# CaPd5 (P6/mmm): shear strain between [11-20] and [0001] required for a given mean nearest-neighbour distance

The question was at which shear strain between [11-20] and [0001] the mean nearest-neighbour distance of CaPd5 (P6/mmm) would be 2.7495 Å, with a tolerance of 0.0004 Å. It was answered by runs with PET-OMat-S in UPET 0.3.1. The runs were restricted to the following settings: 0, +0.75, +1.5 and +2.25 %.

The run at 0 % came first and gave 2.7549 Å. At the outermost setting, the first run had returned a value above the target. The search continued on the one remaining side with +0.75 %, which gave 2.7522 Å. A straight line through the last two runs reached the target at about +1.50 %. The nearest available setting, +1.5 %, gave 2.7495 Å. This was within the tolerance, and the search ended.